Calculations with MACE-MPA-0 in MACE 0.3.16 are used to find the share of Co replaced by Ru at which the lattice parameter a of FeCo (CsCl type) comes to 2.8639 Å, within 0.0020 Å. The runs are limited to 0, 6.25, 12.5 and 25 %, and no other settings can be calculated.

A first run was made at 25 %, giving 2.8895 Å.
The first run used an extreme setting and gave too high a value. The search can therefore proceed in one direction only, and 12.5 % is selected next. The result is 2.8729 Å.
Drawing a straight line through the last two results gives about 5.7 % for the target. At 6.25 %, the nearest setting available, 2.8651 Å was found.
The value is accepted, since it falls within the tolerance of the target. The search ends after three runs.